Calculations with MACE-MPA-0 in MACE are used to find the biaxial strain in the (001) plane at which Zr4Al2SbP (Pm) has a mean nearest-neighbour distance of 2.666 Å, within 0.003 Å. Calculations can be carried out at -1.5, 0, +1.5 and +3 % and at no other settings.

A first run is made at +1.5 % and gives 2.683 Å. The value obtained so far is too high. Since stretching a crystal usually moves its atoms apart, 0 % was run next, and 2.664 Å was obtained. With this, 2.666 Å is reached within the tolerance, and no further setting is tried.